# Search among crystals that contain germanium for a given minimum direct gap

Among 12 crystals that contain germanium, one with a minimum direct gap of 3.54 eV within 0.10 eV is sought. PBE calculations in the unnamed code, one candidate at a time. Known formation energies of the candidates, taken from earlier calculations, are listed below.

```
candidate     structure  formation energy (eV/atom)
GeTe                R3m                      -0.093
Si9Ge3N16            P1                      -0.792
La2SiGeO7            Cm                      -2.850
Ru4Si3Ge           P2_1                      -0.530
SiGe3               R3m                       0.017
Ge3Sn3N8            P-6                       0.220
Ge3N4            P6_3/m                      -0.001
In4SiGe3O14        R-3m                      -1.703
Ge2Bi2Te5            Cm                      -0.113
GaAuGeSe4           I-4                      -0.319
Sc2Ge3Te3Se3       C2/m                      -0.644
SiGe               P2_1                       0.020
```

Earlier results for crystals that contain germanium show that a higher formation energy mostly goes with a smaller minimum direct gap. This guides the choice of candidates.

GeTe first. Its minimum direct gap comes out as 0.77 eV. Below the target, so a lower formation energy is tried next. In4SiGe3O14, at -1.703 eV/atom, gives 1.17 eV. Since the result falls short, the next pick has a lower formation energy: La2SiGeO7 at -2.850 eV/atom, yielding 4.29 eV. The results and the search rule point to a formation energy between -2.850 eV/atom and -1.703 eV/atom. No untried candidate falls inside that range, so the search stops here. The closest was La2SiGeO7, at 4.29 eV.